# Finding the biaxial strain in the (001) plane that gives Sc2GeTe2Se2 (I-4m2) the wanted effective electron mass

The question here is at which biaxial strain in the (001) plane the effective electron mass of Sc2GeTe2Se2 (I-4m2) reaches 0.466 mₑ, within 0.004 mₑ. We answer it with TASK calculations in GPAW. These calculations start from structures that had already been relaxed with r2SCAN. Runs can only be done at the following settings: -3.6, -2.4, -1.2 and 0 %.

We start at 0 % and get 0.520 mₑ. The first run already used the setting at one end of the range, and the result came out too high. That leaves only the settings on one side, so the next run uses -1.2 %, which gives 0.512 mₑ.

The last step went the right way but not far enough, so we go further, to -3.6 %. It gives 0.437 mₑ. Drawing a straight line through the last two results puts the target near -2.7 %. We run the closest setting, -2.4 %, and get 0.464 mₑ. This is close enough to the target of 0.466 mₑ, which ends the search after four runs.